In this protocol the biaxial strain in the (001) plane is varied until the Fermi velocity of AlFeRe2 (Pmmm), calculated with PBEsol in GPAW 26.7.0, matches 3.317 ×10⁵ m/s within 0.008 ×10⁵ m/s. The setup permits computations at -2.25, -1.5, -0.75 and 0 %, and no further settings are included in the series.

At 0 %, the starting point of the search, the result is 3.358 ×10⁵ m/s. With the first run placed at the outermost setting and its result above the target, every remaining candidate lies on one side. The next step is -0.75 %, and it gives 3.321 ×10⁵ m/s. Since this falls inside the tolerance, the search ends, after two runs in total.